The task is to find which of 11 crystals that contain aluminium has a band gap of 4.83 eV, within 0.10 eV. We calculate the band gap for one candidate at a time with rSCAN in GPAW 26.7.0. The crystal structures had been relaxed with PBE before these calculations. For every candidate, the mean atomic mass is known beforehand and listed here.

```
candidate,mean atomic mass (u)
Al2GaAs2P (Imm2),51
AlGa2As3 (Imm2),65
AlGa2As3 (I-4m2),65
Sc3AlO6 (R3),26
AlCu (WC type),45
TiAlCo2 (Heusler),48
Al4GaInAs4P2 (Pmm2),55
Sc3AlGa2N6 (P3m1),32
AlGaIn2O6 (P-6m2),42
AlCo (CsCl type),43
Al5GaP6 (Cm),33
```

Within crystals that contain aluminium, earlier results link the two properties. Crystals with a higher mean atomic mass mostly have a smaller band gap, and we pick the next candidate with this in mind.

Our first candidate, AlGa2As3 (Imm2), gives a band gap of 1.11 eV.

Too low. We pick Al5GaP6, whose mean atomic mass is lower at 33 u, and obtain 2.17 eV.

That is too low, so we move to a crystal with a lower mean atomic mass: Sc3AlO6, at 26 u. It gives 4.84 eV.

This is the one we were looking for, found after three runs.